On the choice of biaxial strain in the (001) plane for a specified minimum direct gap in Sc5InN6 (P2/m)

This section determines, by calculation with PBEsol in VASP, the biaxial strain in the (001) plane that gives Sc5InN6 (P2/m) a minimum direct gap of 0.37 eV to within 0.01 eV. At settings other than 0, +0.8, +1.6 and +2.4 %, no runs could be done.

The first run, at 0 %, gives 0.43 eV. The first run was made at one end of the available range of settings, and its value was too high. Only settings on one side therefore remain, and the next run, at +0.8 %, gives 0.41 eV. Drawing a straight line through the two most recent results gives an estimate of about +2.40 %. At the nearest available setting, +2.4 %, the value is 0.34 eV. A straight line fitted through the two latest points meets the target near +1.71 %. The closest setting available, +1.6 %, yields 0.37 eV. Since this value satisfies the tolerance, the search terminates after four runs.